**Which share of O replaced by N gives Nb4O5 (P4_2/nmc) the distance to the site's neighbours we want?**

Using r2SCAN in the unnamed code, I look for the share of O replaced by N at which the distance to the site's neighbours of Nb4O5 (P4_2/nmc) equals 2.120 Å, within 0.004 Å. For this exercise, runs are possible at 0, 2.5, 5 and 10 % only.

I start at 2.5 % and get 2.134 Å.
Since the result is too high and one run shows no direction, I add a run at 5 %. It gives 2.133 Å.
The last step went the right way but not far enough, so I go further, to 10 %. This gives 2.121 Å.
That is within the tolerance, which ends the search.